The pressure at which the volume per atom of LiAl (Fd-3m) reaches 14.71 Å³, within 0.09 Å³, was determined by calculations with r2SCAN in GPAW 26.7.0. Runs can only be carried out at the following settings: 0, 2.5, 5 and 7.5 GPa.

The first run, at 0 GPa, gave 16.05 Å³.

The run so far gave a value that is too high, and pressure lowers the volume per atom. This points towards 5 GPa, which was run next and gave 14.72 Å³. With this result the target of 14.71 Å³ is reached within the tolerance, and the search was ended after two runs.